Candidates: 10 crystals of three elements. The elastic constant C44 of each is calculated in turn with SevenNet-0+D3(BJ) in SevenNet 0.13.0 until one reaches 56.12 GPa within 2.00 GPa. Known volumes per atom of the candidates, from earlier calculations, are as follows.

```
candidate,structure,volume per atom (Å³)
Ti2N2O,I4/mmm,14.1
ZrHf3Se8,P-42m,22.9
TiNiSn,half-Heusler,16.9
HfPdGe,half-Heusler,18.6
GaInN2,P3m1,13.6
LiBS2,I-42d,14.6
GaInAs2,R3m,25.7
Bi5SbSe6,P3m1,29.0
ScInN2,I4_1/amd,12.0
Ga3InS4,P3m1,22.6
```

For crystals of three elements, earlier results show that those with a larger volume per atom mostly have a lower elastic constant C44. The next candidate is chosen on this basis. ScInN2 is calculated first. Its elastic constant C44 is 100.10 GPa. Since the value exceeds the target, Ga3InS4 is chosen next for its larger volume per atom of 22.6 Å³. Result: 6.49 GPa. Joining the last two results by a straight line gives a volume per atom of roughly 17.0 Å³ for the target. The closest candidate left is TiNiSn, with 16.9 Å³. It gives 21.54 GPa. The last value is too low. Moving to a smaller volume per atom, the next candidate is GaInN2, with 13.6 Å³. It gives 54.90 GPa. With 54.90 GPa, GaInN2 meets the target of 56.12 GPa.